The search covers 14 crystals that contain aluminium. The goal is a minimum direct gap within 0.1 eV of 4.2 eV, computed with TASK in GPAW for one candidate after another. The crystal structures had been relaxed with PBEsol before these calculations.

The following table gives the mean atomic mass, already known, for each candidate.

| candidate | mean atomic mass (u) |
|---|---|
| AlIn2N3 (P3m1) | 49.8 |
| AlGa2N3 (Cc) | 34.7 |
| AlIn2As3 (P3m1) | 80.2 |
| AlInP2 (P3m1) | 50.9 |
| Al2CdSe4 (I-4) | 68.9 |
| Al3InO6 (R32) | 29.2 |
| AlIn2Sb3 (P3m1) | 103.7 |
| AlGaO3 (R3m) | 28.9 |
| Al2GaAs2P (P3m1) | 50.8 |
| AlGa5N6 (P3m1) | 38.3 |
| AlIn2P3 (P3m1) | 58.3 |
| AlGa2N3 (I-4m2) | 34.7 |
| Al2CdS4 (I-4) | 42.1 |
| GaAlN2 (P3m1) | 31.2 |

The choice follows a trend from earlier results for crystals that contain aluminium: where the mean atomic mass is higher, the minimum direct gap is mostly smaller.

1. For AlIn2P3, the first candidate, the calculated minimum direct gap is 2.5 eV.
2. This is too low, so the next candidate has a lower mean atomic mass: GaAlN2, at 31.2 u. It gives 4.2 eV.

The result meets the target, so this crystal ends the search.